We want to find the thickness of a film with (110) faces at which AlN (zinc blende) has an electron affinity of 3.332 eV, give or take 0.020 eV. To find it, we run PBEsol calculations in GPAW. The available settings are limited to 4.6, 6.2, 7.7 and 9.3 Å.

The first calculation is done at 4.6 Å. It comes out at 3.625 eV. The value from the first run, made at one end of the range of settings, is too high. The remaining candidates all lie on one side of it. Taking 6.2 Å next, we get 3.330 eV. This is close enough to the target, and no further runs are needed.